### Screening crystals that contain molybdenum by minimum direct gap

Which of 12 crystals that contain molybdenum has a minimum direct gap of 1.57 eV, within 0.05 eV? Candidates are calculated one at a time, using PBE in CP2K. Before these calculations, each structure was relaxed with PBE+D3(BJ).

The mean atomic mass of all candidates is already at hand:

| candidate | structure | mean atomic mass (u) |
|---|---|---|
| CrMoO6 | Pm | 30.5 |
| WMoS4 | P-3m1 | 68.0 |
| Mo2Se3S | P-3m1 | 76.8 |
| WMo3Se3S5 | Cm | 72.4 |
| ZrMo2O8 | P-3m1 | 37.4 |
| Mo2SeS3 | P3m1 | 61.2 |
| MoSnTeO8 | P3m1 | 42.8 |
| W3MoS8 | Pmm2 | 75.3 |
| MoTeS | P6_3mc | 85.2 |
| Mo2TeSe3 | P3m1 | 92.7 |
| Mo4SeS7 | Cm | 57.3 |
| WMo3Se3S5 | Pm | 72.4 |

For crystals that contain molybdenum, mean atomic mass and minimum direct gap tend to move in opposite directions. Earlier results show a higher mean atomic mass mostly paired with a smaller minimum direct gap. This steers the choice.

First up: MoTeS, with a calculated minimum direct gap of 1.34 eV. The result is too low. Next is W3MoS8, with a lower mean atomic mass (75.3 u). It gives 1.48 eV. Linear estimate for the mean atomic mass: about 68.9 u. Nearest remaining candidate: WMoS4, at 68.0 u. Result: 1.55 eV. This is the crystal that was looked for. The search took three runs.